This section searches 15 crystals of three elements for a band gap of 3.069 eV, with a tolerance of 0.200 eV. We compute the band gap of one candidate after another with HSEsol in VASP. All structures enter these calculations after a prior relaxation with PBE.

The table below gives the known mean atomic mass of each candidate.

<table>
<tr><th>candidate</th><th>mean atomic mass (u)</th></tr>
<tr><td>ScAsO4 (I4_1/amd)</td><td>30.65</td></tr>
<tr><td>TaNbO5 (Imma)</td><td>50.55</td></tr>
<tr><td>SiGeO4 (P2_1)</td><td>27.45</td></tr>
<tr><td>La2Ti2O7 (Cmc2_1)</td><td>44.14</td></tr>
<tr><td>In4SbAs3 (P-43m)</td><td>100.73</td></tr>
<tr><td>Si2Ge3Sn (Imm2)</td><td>65.46</td></tr>
<tr><td>AlIn5N6 (R3)</td><td>57.09</td></tr>
<tr><td>RbCuTe (P4/nmm)</td><td>92.20</td></tr>
<tr><td>SrSnO3 (Imma)</td><td>50.87</td></tr>
<tr><td>Ge3Sn7Pb2 (P3m1)</td><td>121.94</td></tr>
<tr><td>BSbO4 (P3_121)</td><td>32.76</td></tr>
<tr><td>BaLi4N2 (I4_1/amd)</td><td>27.59</td></tr>
<tr><td>MnCd4Te5 (Imm2)</td><td>114.26</td></tr>
<tr><td>GaIn2As3 (Cm)</td><td>87.35</td></tr>
<tr><td>LaAlO3 (I4/mcm)</td><td>42.78</td></tr>
</table>

The choice of the next candidate follows a trend seen in earlier results for crystals of three elements: a higher mean atomic mass mostly comes with a smaller band gap.

We take LaAlO3 first and obtain a band gap of 4.872 eV. Since the result exceeds the target, the next candidate has a higher mean atomic mass. We take Si2Ge3Sn (65.46 u) and find 0.583 eV. Drawing a straight line through the two latest results, we expect the target at a mean atomic mass of roughly 52.31 u. SrSnO3, with 50.87 u, lies nearest among the rest. It yields 2.980 eV. Here the result agrees with the target of 3.069 eV, which identifies this crystal as the one sought.